The task was to set the share of B replaced by Ga so that BN (zinc blende) had a volume per atom of 7.077 Å³, within 0.300 Å³. Calculations with r2SCAN in VASP answered it. The available settings were 0, 25, 50, 75 and 100 %. No others could be used.

We started at 75 %. The result was 9.832 Å³.

This was too high. With one run only, the direction was unknown. A run at 25 % gave 7.181 Å³. The result was close enough to the target of 7.077 Å³. The search ended after two runs.